How the strain along [010] under uniaxial stress can bring CaZr3Pb2O9 (Amm2) to a wanted transverse strain

The aim of this part is to find the strain along [010] under uniaxial stress at which the transverse strain of CaZr3Pb2O9 (Amm2) reaches -0.353 %, to within 0.070 %, using MACE-MPA-0 calculations in MACE. Only the settings -2, -1, +1 and +2 % were available for the runs.

The first run, at +2 %, gives -0.629 %. It is known that a crystal that is stretched in one direction usually shrinks across it. As the current value was too low, this pointed towards -1 %, and that run returned 0.337 %. The last two runs give a straight line that meets the target at roughly +1.1 %, and the run at the closest available setting, +1 %, gives -0.320 %. This is close enough to the target of -0.353 %, so the search ended after three runs.